The question is at which share of Ni replaced by Rh the lattice parameter a of AlNi (CsCl type) reaches 2.95 Å, within 0.01 Å. I answer it with PBEsol calculations in VASP. My calculations are restricted to the settings 0, 25, 50, 75 and 100 %, so I cannot evaluate any value in between.

My first calculation is at 0 %, with a result of 2.86 Å. 50 % is my second choice: the first run sat at one end of the available settings and returned a value that was too low, so the remaining options all lie on one side. The run with 50 % gives 2.93 Å. A straight line through the last two runs reaches the target at about 64 %. The nearest available setting is 75 %, which gives 2.95 Å. That meets the target of 2.95 Å within the tolerance, and the search ends after three runs.